The task is to find the strain along [001] under uniaxial stress at which TiSi (Cmmm) has a mean nearest-neighbour distance of 2.6071 Å, within 0.0020 Å. I use r2SCAN+rVV10 in VASP for the calculations. You can choose among -3, -2, -1 and 0 %, since these are the settings at which runs can be done.

My first run, at 0 %, gives 2.6369 Å. The current result is too high. I use the fact that stretching a crystal usually moves its atoms apart to choose the side, and run -2 %. The result is 2.6172 Å. Drawing a straight line through the last two results, I expect the target near -3.0 %. I run the closest available setting, -3 %, and get 2.6064 Å. That is close enough to 2.6071 Å, and the search ends.